Which biaxial strain in the (001) plane brings the in-plane stress of ScGaP2O8 (P-4) to -0.3 GPa, within 0.1 GPa, was established by successive PBEsol calculations with the unnamed code. Calculations are available only at -2, -1, +1 and +2 %, so the search is confined to these settings.

A first run at -2 % produces -0.5 GPa.

It is known that more stretching needs more tensile stress. As the result so far was too low, the search continued with -1 %, yielding -0.2 GPa. This is close enough to the target of -0.3 GPa, and the search ended after two runs.